We searched 12 crystals of three elements for an elastic constant C11 of 212 GPa within 20 GPa, calculating one candidate at a time with MACE-MPA-0 in MACE 0.3.16. The table lists the volume per atom of each candidate, taken from earlier calculations.

```
candidate         volume per atom (Å³)
Mn2FeSb (F-43m)                 13.574
VHI (P6_3/mmc)                  23.580
TiSbO3 (R3m)                    13.853
CoW4P (P4/mcc)                  13.722
ZrHf5N6 (P-6m2)                 11.766
ZnGeP2 (P-4m2)                  20.605
Ga3In2N5 (R-3m)                 10.981
AlIn2As3 (I-4m2)                27.395
SrCu7O12 (Im-3)                 10.117
Mn3AlIr4 (Im-3m)                14.031
HfSnS4 (I-4)                    32.160
TiAl10W (P312)                  15.414
```

Among crystals of three elements, a larger volume per atom has mostly gone with a lower elastic constant C11 in earlier results. The choice follows this.

We start with ZnGeP2, which gives 112 GPa.

Below the target, hence TiAl10W next, whose volume per atom of 15.414 Å³ is smaller. Result: 208 GPa.

The target, 212 GPa, is met within tolerance, so the search ends with this crystal after two runs.